We search 16 crystals of three elements for a band gap of 3.2 eV, within 0.2 eV, calculating one candidate at a time with HSE06 in VASP 6.6.1. All structures were taken after a relaxation with PBEsol. Below, the mean atomic mass is listed for each candidate. These values are already known.

```
candidate,structure,mean atomic mass (u)
Sc5AlN6,Cm,28.0
SrHfO3,I4/mcm,62.8
YAgTe2,P-42_1m,113.0
Ge3Sn3N8,R-3m,49.0
SnPbC2,P3m1,87.5
InTlTe2,I4/mcm,143.6
AlFeO3,R3c,26.2
AgBiS2,R-3m,95.2
Sc3SnB,Pm-3m,52.9
LiGaS2,P-3m1,35.2
MgZn3O4,P3m1,35.6
Ca2VN3,C2/c,28.9
Al3Sb2P,Cmc2_1,59.2
GeSbCl,P3m1,76.6
LaTeF,P4/nmm,95.2
NbAlO4,P2_1,30.6
```

Previous work on crystals of three elements shows that their mean atomic masses and band gaps mostly move in opposite directions, which guides the selection.

The first candidate is YAgTe2, with a band gap of 1.6 eV. Too low. The next candidate should have a lower mean atomic mass, so we take GeSbCl (76.6 u). Its result is 0.0 eV. Against the rule of thumb, GeSbCl lies further from the target. Other factors than the mean atomic mass play a part, and we go on. Since the value falls short of the target, Sc5AlN6 follows, with a lower mean atomic mass of 28.0 u. It yields 1.8 eV. Since the value falls short of the target, AlFeO3 follows, with a lower mean atomic mass of 26.2 u. It yields 3.2 eV. This crystal is therefore the one sought, and the search ends after four runs.